The pressure that brings the band gap of Sr2TaBiO6 (Pmm2) to 1.785 eV ± 0.020 eV is sought, using r2SCAN in VASP 6.6.1. Before the calculations, each structure was relaxed with PBEsol. The available settings are limited to 0, 2, 4, 6 and 8 GPa. No other values can be run.

The search begins at 2 GPa, with a result of 2.021 eV. The result exceeds the target. A second run at 4 GPa, to find the direction, gives 1.899 eV. A linear estimate from the last two runs puts the target at about 5.9 GPa. The run at 6 GPa, the closest setting, gives 1.789 eV. That meets the target within the tolerance. The search stops here after three runs.